Using PBEsol in the unnamed plane-wave code, I calculate the change in volume per atom of one candidate at a time until one of 14 point defects in crystals that contain arsenic reaches 4.94 %, within 0.10 %. From earlier calculations I already know the distance to the site's neighbours of each candidate:

```
candidate   crystal structure                                                             defect  mean distance to neighbours (Å)
Ga3SbAsP                 P3m1                                                           11.1% Te                            2.673
GaAs                 wurtzite                                         Bi-doped, cell of 48 atoms                            2.647
Zn2CuAs2O8                P-1                                         Sn-doped, cell of 26 atoms                            1.975
Al2GaAs2P                  Cm                                                           16.7% Te                            2.675
Cs4CdAsP                  R3m                                         Zn-doped, cell of 28 atoms                            2.255
Cu3AsSe4                I-42m                                         Ni-doped, cell of 32 atoms                            2.272
Ga3AlAs4                P-4m2  Fe-doped, +1% biaxial strain in the (001) plane, cell of 32 atoms                            2.369
Ga7Sb4As3                  Cm                                                           7.14% Ge                            2.574
SrCuAs               P6_3/mmc                                                           4.17% Sn                            2.541
Al6Sb3As2P               P31m                                                           16.7% Se                            2.551
Al4GaAs5                   Cm                                         Cd-doped, cell of 50 atoms                            2.582
CdSnAs2                 P-4m2                                         Si-doped, cell of 32 atoms                            2.554
KHgAs                P6_3/mmc                                                             25% Sn                            2.698
VCrAs2                 Pmc2_1                                                            12.5% P                            2.504
```

Among point defects in crystals that contain arsenic, a larger distance to the site's neighbours mostly goes with a larger change in volume per atom, as earlier results show. This tells me which candidate to try.

The first candidate is VCrAs2 with 12.5% P. Its change in volume per atom comes out as -1.54 %. Too low, so the next candidate should have a larger distance to the site's neighbours. I pick KHgAs with 25% Sn, with 2.698 Å, which gives 4.88 %. This candidate is the one I wanted, found after two runs.